Screening films that contain gallium by ionisation energy

Which of 9 films that contain gallium has an ionisation energy of 6.04 eV, within 0.07 eV? The ionisation energy is calculated with revPBE+D3(BJ) in CP2K 2026.2, one candidate at a time. The crystal structures were relaxed beforehand with PBE.

From earlier calculations, the band gap is known for every candidate:

```
candidate	crystal structure	film	band gap (eV)
Ga2SbAs(11-20)	P3m1	4.2 Å	1.61
GaInCu2O4(11-20)	P-3m1	8.0 Å	0.18
GaIn4Sb3As2(11-20)	R3m	4.5 Å	1.28
GaAlN2(100)	Pmn2_1	4.8 Å	1.63
GaInO3(100)	C2/m	19.4 Å	1.60
AlGaO3(11-20)	R-3	9.9 Å	2.22
Al2GaIn2P5(11-20)	R3m	6.0 Å	0.72
AlGaInP3(010)	Cm	6.0 Å	0.74
GaInAsN(11-20)	P3m1	3.7 Å	1.37
```

For films that contain gallium, earlier results link a larger band gap to a higher ionisation energy in most cases, which helps pick the next candidate.

The first candidate is Ga2SbAs(11-20), with an ionisation energy of 5.10 eV. The last result is too low. A larger band gap points to AlGaO3(11-20) (2.22 eV), which gives 6.95 eV. A straight line through the last two results puts the target at a band gap of about 1.92 eV. GaAlN2(100) comes nearest among those left, at 1.63 eV, and gives 5.33 eV. The search for 6.04 eV ends without a match. Results so far and the search rule point to a band gap between 1.63 eV and 2.22 eV. None of the remaining candidates lies there. Of all three runs, the one for GaAlN2(100) came closest, at 5.33 eV.